This part of the data set asks which of 11 crystals of space group R-3 that contain oxygen has a minimum direct gap of 4.40 eV, within 0.20 eV. The minimum direct gap is calculated for one candidate at a time with G0W0@PBE in VASP. The calculations use structures that had first been relaxed with PBEsol. The following table shows the mean atomic mass of all candidates, known in advance.

| candidate | mean atomic mass (u) |
|---|---|
| CaMgC2O6 | 18.44 |
| CaPbC2O6 | 36.73 |
| MgTiBi2O6 | 58.61 |
| Al3InO6 | 29.18 |
| LaCuC2O6 | 32.25 |
| MgSiO3 | 20.08 |
| AlGaO3 | 28.94 |
| Al2O3 | 20.39 |
| MgHfB2O6 | 32.04 |
| MgZrB2O6 | 23.31 |
| MgTiB2O6 | 18.98 |

Among crystals of space group R-3 that contain oxygen, earlier results suggest that the minimum direct gap mostly falls as the mean atomic mass rises. The search uses this to choose the next candidate. The search begins with MgSiO3, which gives 8.90 eV. The last result is too high, so a crystal with a higher mean atomic mass is next: CaPbC2O6, whose mean atomic mass is 36.73 u. It gives 6.21 eV. That is above the target. The next candidate therefore has a higher mean atomic mass: MgTiBi2O6, at 58.61 u, which gives 3.74 eV. This search did not find a matching crystal in three runs. Its results, read together with the search rule, place the wanted mean atomic mass between 36.73 u and 58.61 u. No untried candidate has a mean atomic mass within those bounds. The closest value obtained was 3.74 eV, for MgTiBi2O6.